The question: which of 9 crystals that contain cobalt has a density of 7.6 g/cm³, within 0.2 g/cm³? We calculate the density with MACE-MPA-0 in MACE, one candidate at a time.

For each candidate we already know the mean atomic mass, shown in the table below.

| candidate | structure | mean atomic mass (u) |
|---|---|---|
| Nb2AlCo | F-43m | 67.9 |
| CdCoB2 | Amm2 | 48.2 |
| CoNiPt2 | Pmmm | 126.9 |
| In4Co3Au | P3m1 | 104.1 |
| Co4Si3Ge | Amm2 | 49.1 |
| CoCu2Pt | P4mm | 95.3 |
| YCo5 | P6/mmm | 63.9 |
| Co3Ni4Si4 | P3m1 | 47.6 |
| InCoAgAu | F-43m | 119.6 |

Among crystals that contain cobalt, a higher mean atomic mass mostly goes with a higher density, according to earlier results. That helps us pick the next candidate.

The first candidate, CoNiPt2, comes out at 15.6 g/cm³.

That is too high, so next we take a crystal with a lower mean atomic mass: Co3Ni4Si4, whose mean atomic mass is 47.6 u. It gives 6.9 g/cm³.

Drawing a straight line through the two latest results, we expect the target near a mean atomic mass of 54.0 u. We take Co4Si3Ge (49.1 u) and get 7.1 g/cm³.

Too low, so we move to a higher mean atomic mass and try YCo5 (63.9 u), which gives 7.7 g/cm³.

That matches 7.6 g/cm³ within the tolerance, so this crystal is our answer.